The question addressed was which of 11 crystals of three elements attains a longitudinal speed of sound of 4.65 km/s, within 0.10 km/s. The longitudinal speed of sound was calculated successively for single candidates, using PBE with CP2K.

For each candidate, the volume per atom was determined in earlier calculations. These values are listed in the following table.

| candidate | structure | volume per atom (Å³) |
|---|---|---|
| SiSnC2 | I-42d | 13.2 |
| Cd3Se2S | I-4m2 | 28.7 |
| YTaO4 | Cmmm | 13.4 |
| Li3AuO | Pm-3m | 12.5 |
| Pb2SeS | Cm | 30.1 |
| Rb2WCl6 | Fm-3m | 29.6 |
| NbCu3S4 | P-43m | 21.3 |
| LiSbS2 | R-3m | 20.9 |
| CsPbCl3 | cubic perovskite | 38.3 |
| Al2CuRh | P2/m | 14.0 |
| CdHg2Se3 | P3m1 | 30.7 |

Since, for crystals of three elements, a larger volume per atom has mostly been accompanied by a lower longitudinal speed of sound in earlier results, candidates are chosen with this in view.

For CsPbCl3, calculated first, the result was 2.99 km/s.

Since the last result was too low, a candidate with a smaller volume per atom was taken. For Rb2WCl6 (29.6 Å³), 2.28 km/s was obtained.

The result for Rb2WCl6 moved away from the target, contrary to the rule of thumb. The volume per atom is therefore not the only factor, and the search was continued. Since the last result was too low, a candidate with a smaller volume per atom was taken. For Al2CuRh (14.0 Å³), 5.76 km/s was obtained.

Drawing a straight line through the previous two results pointed to a volume per atom of about 19.0 Å³. Among those left, LiSbS2 (20.9 Å³) was closest. Its result was 4.62 km/s.

The target of 4.65 km/s is thus met within the tolerance, and the search is concluded after four runs.